An ionisation energy of 5.179 eV, within 0.100 eV, is sought among 9 films with (100) faces. Candidates are calculated one after another with rSCAN in VASP 6.6.1. The calculations used structures relaxed beforehand with r2SCAN.

Earlier calculations provide the band gap of all candidates. They are collected in the table below.

```
candidate         crystal structure    film  band gap (eV)
Mg5Te3Se2(100)                 C2/m  13.7 Å          1.688
Al2Ga3Sb4As(100)               Imm2   8.6 Å          0.732
Zn3TeSeS(100)                  Imm2   8.1 Å          1.976
Ga5As3P2(100)                  Imm2   7.9 Å          1.375
HfO2(100)                    Pca2_1   7.8 Å          4.596
TiGeO4(100)                 P-42_1m   9.1 Å          2.467
HfSnO4(100)                    Cmmm   6.7 Å          2.240
GaB2N3(100)                    Imm2   5.4 Å          2.707
Sc2GeTe4(100)                 I-4m2   5.8 Å          0.935
```

Earlier results for films with (100) faces suggest a rule. A larger band gap mostly comes with a higher ionisation energy. Candidates were chosen with this in mind.

The first calculation, for TiGeO4(100), gives 8.320 eV.

This is too high. A crystal with a smaller band gap is next. This is Al2Ga3Sb4As(100), with a band gap of 0.732 eV. It gives 4.960 eV.

The last two results define a straight line. It reaches the target near a band gap of 0.845 eV. Sc2GeTe4(100), with 0.935 eV, is closest. It yields 5.138 eV.

This is the crystal that was looked for. No further crystals were checked.